The aim is to identify which of 11 crystals of space group I4mm has a volume per atom of 10.3 Å³, within 0.5 Å³. The volume per atom is calculated for one candidate at a time with PBEsol in VASP 6.6.1.

Known values of the mean atomic mass for all candidates are given in the following table.

```
candidate      mean atomic mass (u)
BaNi2AsP                      72.12
ZrHfTi2Pb4O12                 69.31
MnFeCo                        56.57
Ni6SiSe2                      59.80
NaIrSi3                       59.89
HgSnPbS3                     103.78
ReWMo2O12                     47.12
RbLaTiO4                      48.03
Al4Bi3Sb                     107.08
In2AuSn2                     132.81
ZrTiMoN3                      46.18
```

In earlier results for crystals of space group I4mm, the mean atomic mass and the volume per atom mostly rise together: a higher mean atomic mass goes with a larger volume per atom. This trend is used in selecting the next candidate.

Starting with Ni6SiSe2, a value of 12.6 Å³ was obtained. Since the value was above the target, RbLaTiO4 was tried next, with a lower mean atomic mass of 48.03 u. The result was 16.2 Å³. The value obtained for RbLaTiO4 runs counter to the rule of thumb, indicating that the mean atomic mass is not all that matters. The search is therefore continued. To bring the value down, the search moved to a lower mean atomic mass: ZrTiMoN3, with 46.18 u, gave 10.4 Å³. This is within the tolerance of the target, so this crystal is the one sought, and the search was ended after three runs.